The question here is which of 13 crystals that contain tin has a maximum zone-centre phonon frequency without LO shift of 314.66 cm⁻¹ to within 10.00 cm⁻¹. We calculate the maximum zone-centre phonon frequency without LO shift candidate by candidate with rVV10, using the unnamed plane-wave code.

The volume per atom of each candidate is known from earlier calculations and is listed below.

```
candidate  structure  volume per atom (Å³)
ZrSnS4          P2/m                 23.49
SrSnO2          P4mm                 17.75
GeSnTe2       Pmn2_1                 31.99
CdSnS2        P4/mmm                 23.24
NbMo2SnS8      P-6m2                 20.02
Mo3SnTe8        Pmm2                 28.27
NbSn2S6        P-3m1                 22.35
CuSnO2          P4mm                 15.88
TaSnSe2S2      P-3m1                 23.18
SnO2       CdI2 type                 13.72
ZnSnS2            Pm                 25.96
SnI2            R-3m                 41.65
TaSnS4         P-6m2                 21.57
```

Earlier results for crystals that contain tin show that those with a larger volume per atom mostly have a lower maximum zone-centre phonon frequency without LO shift, and we use this to guide the choice among them.

The search starts with NbSn2S6, which gives 349.41 cm⁻¹. Since the value is too high, the next candidate should have a larger volume per atom. We chose ZrSnS4, with 23.49 Å³, and found 310.04 cm⁻¹. This is within the tolerance of the target value, so this crystal is the one we were looking for, found after two runs.